This record covers a search among 12 crystals of space group Pmm2 for an effective electron mass of 0.727 mₑ within 0.030 mₑ. The effective electron mass of each candidate was calculated individually, using PBEsol in VASP.

The table below records the band gap of each candidate, as obtained in earlier calculations.

```
candidate     band gap (eV)
LaTaPb2O6             1.760
Al5Sb3Te3             0.746
ZrGe2SnO8             0.919
SrCaHf2O6             3.843
Ga5BAs6               0.513
YSc3AlInN6            0.736
Mg2Cd2Te2SeS          1.111
Mg2HfTiO6             2.591
LiZr2BiO6             2.630
Ga4SbAsP2             0.358
B4SbAsP2              0.557
Al4SbAsP2             0.428
```

The candidates were ordered using a trend found in earlier results for crystals of space group Pmm2: those with a larger band gap mostly had a larger effective electron mass.

YSc3AlInN6 was calculated first. Its effective electron mass came out at 0.353 mₑ.

Since the value fell short of the target, Mg2HfTiO6 was chosen for its larger band gap of 2.591 eV. The result was 0.466 mₑ.

With the result too low, the search moved to a larger band gap: SrCaHf2O6 (3.843 eV), which gave 0.736 mₑ.

This crystal satisfied the criterion, and the search was closed.